Finding the share of Zr replaced by Sc that gives ZrB2 (P6/mmm) the wanted Debye temperature

Task: find the share of Zr replaced by Sc at which the Debye temperature of ZrB2 (P6/mmm) reaches 1086 K, within 10 K. We answer this with PBEsol calculations in Quantum ESPRESSO 7.5. Pick the setting from this list: 0, 33.3, 66.7 and 100 %. Other values cannot be run.

Run 1 is at 100 %. We get 1121 K. The result of the first run, at an end setting, is too high. This leaves settings on one side only. So 33.3 % is the next choice. It gives 997 K. A linear estimate from the last two runs gives about 81 %. The nearest setting available is 66.7 %. There we get 1055 K. Settings 66.7 % and 100 % sit next to each other. The target 1086 K falls between their results. Neither is close enough. The nearer one is 66.7 %, with 1055 K. Drawing a line between them, we reach the target at about 82 %.